**Screening crystals of space group P-4m2 for a target band gap**

The aim here is to find which of 12 crystals of space group P-4m2 has a band gap of 2.3 eV within 0.1 eV, calculating the band gap with LAK in VASP 6.6.1 for one candidate at a time.

The table below lists the formation energy of each candidate, as known from earlier calculations.

| candidate | formation energy (eV/atom) |
|---|---|
| GeSiC2 | 0.0504 |
| ZrHfO4 | -3.8536 |
| GePbC2 | 1.0278 |
| NiPd2RuGe2 | -0.2748 |
| Mg3CdO4 | -2.5049 |
| NbSiC2 | 0.2353 |
| GaIn3N4 | -0.2729 |
| ScTaO4 | -3.4135 |
| B2PN | -0.3117 |
| Si2GeSn | 0.1538 |
| ZnSiP2 | -0.3772 |
| GaInN2 | -0.3796 |

Among crystals of space group P-4m2, a higher formation energy has mostly gone along with a smaller band gap in earlier results, which served as a guide in this search.

Starting with Si2GeSn, the calculation yields 0.7 eV.

Since the result lies below the target, the next candidate has a lower formation energy. It is Mg3CdO4, at -2.5049 eV/atom, and it gives 2.3 eV.

That matches 2.3 eV within the tolerance, so this crystal is the one being looked for.